Which of 9 sheets that contain gallium had a band gap of 2.681 eV, within 0.080 eV? To find out, we calculated the band gap of one candidate at a time, using r2SCAN+D3(BJ)-ATM in the unnamed code.

For each candidate, the mean nearest-neighbour distance was available from earlier calculations, and we gathered these values into the table below.

\begin{tabular}{lrr}
\hline
candidate & form & mean nearest-neighbour distance (Å) \\
\hline
GaInTe2 & 3 layers & 2.685 \\
GaInTeS & turned 180°, S over Te & 2.587 \\
Ga2TeSe & single layer & 2.497 \\
GaSbTe2Se & single layer & 2.809 \\
Al2GaInTeSe3 & 4 layers & 2.491 \\
GaS & single layer & 2.328 \\
Li3AlGa2S6 & single layer & 2.319 \\
GaSe & 3 layers & 2.445 \\
GaTeCl & single layer & 2.325 \\
\hline
\end{tabular}

Our choice was guided by earlier results for sheets that contain gallium. In those, a larger mean nearest-neighbour distance had mostly come with a smaller band gap.

1. The first candidate was Ga2TeSe, and its band gap came out as 1.745 eV.
2. The result was below the target. We therefore picked GaTeCl, with a smaller mean nearest-neighbour distance of 2.325 Å, and got 2.726 eV.

Since this matched the target of 2.681 eV closely enough, we had found the crystal we wanted.